For Zn3CdSe2S2 (R3m) we ask which biaxial strain in the (11-20) plane gives a density of 4.93 g/cm³ within 0.01 g/cm³. The answer comes from a series of PBEsol calculations carried out in SIESTA 5.4.2. The available settings are -1.2, 0, +1.2 and +2.4 %, and no others can be used for a run.

The first run, at 0 %, gives 4.89 g/cm³.

The value so far is too low. Since stretching a crystal usually lowers its density, the next run uses -1.2 %, which gives 4.95 g/cm³.

Between -1.2 % and 0 % there is no further setting to try, and neither of them comes within the tolerance of the target, even though 4.93 g/cm³ lies between their results. The closer one is -1.2 %, giving 4.95 g/cm³. Drawing a straight line between the two results, the target is reached at about -0.8 %.